Screening crystals that contain tantalum for a set effective hole mass

Candidate by candidate, LDA calculations in FLEUR test 11 crystals that contain tantalum for an effective hole mass within 0.050 mₑ of 1.407 mₑ. The atomic positions and cell shapes are relaxed beforehand with PBEsol. Earlier work has calculated the band gap for all candidates. The table lists them.

```
candidate         structure  band gap (eV)
ScTaO4                 Cmmm          2.516
TaAgO3     cubic perovskite          1.522
TaSbN2O                Fmmm          0.297
YTaO4                 P-4m2          2.298
Li2TaSbO6               R-3          3.024
ScTaO4                I-4m2          2.654
LuTaO4                I-4m2          2.530
YTaO4                  Cmmm          2.661
Ba2TaGaO6            P4/mmm          1.131
LuTaO4                P-4m2          1.961
TaFeSb         half-Heusler          0.826
```

The search draws on a trend in earlier results for crystals that contain tantalum. Those with a larger band gap mostly show a larger effective hole mass.

We begin with ScTaO4 (Cmmm), which gives 2.022 mₑ. Since the value lies above the target, we choose LuTaO4 (P-4m2) for its smaller band gap, 1.961 eV. Its result is 1.424 mₑ. This is the crystal the search is after, found after two runs.